In this exercise we ask at which strain along [1-100] under uniaxial stress the density of Co2NiPt (P3m1) reaches 12.50 g/cm³, within 0.01 g/cm³. We answer the question with PW91 calculations in SIESTA 5.4.2. The calculations in this exercise can only be run at the following settings: -2.4, -1.6, -0.8 and 0 %.

Our first run is at 0 %, and it comes out at 12.43 g/cm³. Since the value is too low and stretching a crystal usually lowers its density, there is no need to test settings on the other side. The next run, at -0.8 %, produces 12.46 g/cm³. A straight line through the last two runs reaches the target at about -1.87 %. The nearest available setting is -1.6 %, and it gives 12.50 g/cm³. Since the value now falls within the tolerance, no further runs are needed, and the search finishes after three runs.